The aim was a band gap of 1.584 eV for KGaSe2 (I-42d), within 0.010 eV, by varying the biaxial strain in the (001) plane. Calculations used PBEsol in GPAW. Only 0, +0.8, +1.6 and +2.4 % are available as settings for the runs.

A first calculation at +2.4 % yields 1.517 eV. The first run, at one end of the range of settings, gave a value below the target. All remaining settings lay on one side of it. We therefore ran +1.6 % next, which gave 1.584 eV. This is within the tolerance, and the search ends.